Screening crystals of space group P-31m for a given Debye temperature

Using MACE-MPA-0 in MACE, the Debye temperature is calculated for candidates from a set of 11 crystals of space group P-31m, one after another, until one reaches 793.22 K within 20.00 K.

Values of the volume per atom for the candidates are known from earlier calculations and are collected below.

```
candidate	volume per atom (Å³)
MnP2O6	9.6
LiAlPb2O6	11.9
CaRu2O6	13.3
BaNb2O6	16.3
LiInPb2O6	13.5
LiGaPb2O6	12.4
Ti2CrMo3N6	9.7
LiScPb2O6	13.1
Ti6NO2	12.2
TiCr2Mo3N6	9.4
AlInAg2O4	13.3
```

Earlier results for crystals of space group P-31m indicate that the volume per atom and the Debye temperature mostly move in opposite directions. Candidates with a larger volume per atom are therefore expected to have a lower Debye temperature.

The search begins with MnP2O6, and the calculation gives 728.11 K. The value falls short of the target. The next choice is TiCr2Mo3N6, which has a smaller volume per atom of 9.4 Å³, and the calculation gives 791.48 K. The search is complete: TiCr2Mo3N6 gives 791.48 K, close enough to 793.22 K, after two runs.